Among 12 crystals that contain cobalt, one with a shear modulus of 47.0 GPa, within 3.0 GPa, is sought. Calculations with PET-OMat-S in UPET 0.3.1 are run one candidate at a time. Earlier calculations report the volume per atom for all candidates. The values are collected in the following table.

\begin{tabular}{lr}
\hline
candidate & volume per atom (Å³) \\
\hline
GaTlFe2Co4 (R-3m) & 12.8 \\
Co2P (antifluorite) & 11.4 \\
MnCoNi5Pt (Immm) & 11.8 \\
CoIr2RuSi8 (P2/m) & 14.9 \\
Co3Mo (Cu3Au type) & 11.5 \\
CoCuAu2Pd2 (Pm) & 15.1 \\
ZrTi3Co4Sb4 (P-43m) & 17.5 \\
Al6Co2NiRu3 (Cmmm) & 12.7 \\
Fe6CoNi2Pd2Pt (Cm) & 12.6 \\
Co2IrSi6 (Immm) & 13.8 \\
AlCoRu (I4mm) & 12.8 \\
TiNbAl2Co4 (P-4m2) & 12.9 \\
\hline
\end{tabular}

Earlier results for crystals that contain cobalt show a trend. Those with a larger volume per atom mostly have a lower shear modulus. We use this to guide the choice. The first candidate is Co2P. Its shear modulus comes out at 112.4 GPa. This is too high, so the next candidate has a larger volume per atom: CoCuAu2Pd2, with 15.1 Å³. It gives 42.3 GPa. By a linear estimate, the target needs a volume per atom of about 14.9 Å³. Among the remaining crystals, CoIr2RuSi8 is closest at 14.9 Å³. Its result is 46.8 GPa. This matches the target of 47.0 GPa. The search stops with this crystal.